### Which biaxial strain in the (001) plane brings Pt2Te2SeS (Pm) to the desired in-plane stress

The task was to determine the biaxial strain in the (001) plane that brings the in-plane stress of Pt2Te2SeS (Pm) to 1.082 GPa within 0.200 GPa. I used rev-vdW-DF2 in VASP for this. Please keep in mind that the runs are restricted to -2, -1, +1 and +2 %.

The starting point was +2 %, where the result was 2.007 GPa. With the result too high, I relied on the fact that more stretching needs more tensile stress. That points towards +1 %, which gave 1.050 GPa. As this is within the tolerance, no further runs were needed. The search took two runs in total. If one interpolates between the runs, a value of exactly 1.082 GPa corresponds to about +1.03 %.